Target: a mean nearest-neighbour distance of 2.3560 Å for Si5Ge3 (Cm), within 0.0030 Å. Setting varied: pressure. Each run is calculated with SevenNet-l3i5 in SevenNet. Calculations can be performed at 0, 2, 4, 6 and 8 GPa only.

At 0 GPa, the first run yields 2.3916 Å. It is known that pressure usually brings the atoms closer together. As the value so far is too high, 2 GPa is the appropriate next setting. It yields 2.3721 Å. The linear estimate from the last two runs is about 3.7 GPa. The run at 4 GPa, the closest available setting, gives 2.3548 Å. This value is close enough to the target, and the search stops here.

The table below lists all runs described above, in the order in which they were made.

```
pressure (GPa),mean nearest-neighbour distance (Å)
0,2.3916
2,2.3721
4,2.3548
```